### Tuning the band gap of Nb3N5 (Cmcm) by strain along [100] under uniaxial stress

Search for the strain along [100] under uniaxial stress that brings the band gap of Nb3N5 (Cmcm) to 0.66 eV, within 0.01 eV, using PBE calculations in Quantum ESPRESSO. The available settings are 0, +1.2, +2.4 and +3.6 %. No runs are possible between or beyond them.

At 0 % the result is 0.79 eV.

An end setting was used first and its value is too high. Only one side is left to search, and +1.2 % comes next, with 0.74 eV.

A straight line through the last two runs reaches the target at about +3.1 %. Nearest available setting is +3.6 %, which gives 0.66 eV.

That meets the target of 0.66 eV within tolerance. No further runs needed.